Using Quantum ESPRESSO 7.5 at the PBE level, we search for the biaxial strain in the (0001) plane at which HfNbN2 (P-6m2) attains a density of 10.99 g/cm³, to within 0.01 g/cm³. Runs are available exclusively at 0, +0.5, +1 and +1.5 %, and no intermediate settings were examined.

The search begins at +1.5 %, where the value is 10.84 g/cm³. The present value is too low. Because stretching a crystal usually lowers its density, the appropriate next setting is +1 %, and this yields 10.91 g/cm³. A straight line through the last two runs reaches the target at approximately +0.43 %. The nearest available setting, +0.5 %, gives 10.99 g/cm³. The result agrees with 10.99 g/cm³ to within the tolerance, so the search ends here, after three runs in total.